A crystal with a set density, sought among crystals of two elements

The 11 candidates are crystals of two elements, and the aim is a density of 3.4 g/cm³ within 0.6 g/cm³. Calculations use r2SCAN in the unnamed plane-wave code, one candidate per run.

The mean atomic mass of each candidate is already known and is listed below.

```
candidate     structure  mean atomic mass (u)
SiC                R-3m                 20.05
HfO2           I4_1/amd                 70.16
NbW8             I4/mmm                173.74
Cu5Sn                C2                 72.74
FeSi          CsCl type                 41.97
IrW7               Pm-3                184.89
ZrAs           P6_3/mmc                 83.07
ScC           rock salt                 28.48
Na3As          P6_3/mmc                 35.97
Ag2Se      antifluorite                 98.24
Cu4Pd              I4/m                 72.12
```

Among crystals of two elements, a higher mean atomic mass has mostly gone with a higher density in earlier results. The choice is guided by this.

For Cu4Pd, taken first, the density is 9.8 g/cm³.

The result is too high, so a crystal with a lower mean atomic mass is taken next: ScC, with 28.48 u. It gives 3.7 g/cm³.

This crystal meets the target. The search was completed in two runs.